The question is which of 10 films with (010) faces that contain germanium has a work function equal to 4.67 eV to within 0.03 eV. Candidates are calculated one after another with PBEsol, using the unnamed code.

Table: mean nearest-neighbour distance of each candidate, taken from earlier calculations.

```
candidate        crystal structure                    film  mean nearest-neighbour distance (Å)
Ti2VSi2Ge(010)                   –   9 Å, V at the surface                               2.5338
CoNiSiGe(010)               P2_1/m                   4.9 Å                               2.2462
HfPtGe2(010)                Pmn2_1                  11.5 Å                               2.6026
PdPtGe2(010)                     –  7 Å, Pd at the surface                               2.4643
Si4Ge6SnPb(010)                 Cm                   6.1 Å                               2.4671
NiPtGe(010)                   Pmmn                  11.0 Å                               2.3743
W2Si3Ge(010)                  Cmmm                   7.9 Å                               2.5436
PdGe(010)                     Pnma                   3.6 Å                               2.5018
Pt2SiGe(010)                Pmc2_1                   6.0 Å                               2.3703
GeSn2N4(010)                P2_1/m                   5.0 Å                               1.9011
```

Among films with (010) faces that contain germanium, a larger mean nearest-neighbour distance has mostly gone with a smaller work function in earlier results. The next candidate is chosen on this basis.

Candidate 1: Ti2VSi2Ge(010). Calculated work function: 4.32 eV. Below target. Selecting a smaller mean nearest-neighbour distance: NiPtGe(010), mean nearest-neighbour distance 2.3743 Å, result 5.01 eV. A straight line through the last two results puts the target at a mean nearest-neighbour distance of about 2.4529 Å. Of the remaining candidates, PdPtGe2(010) (2.4643 Å) comes nearest. It gives 4.66 eV. The value lies within the tolerance around the target of 4.67 eV, so this crystal is the one sought.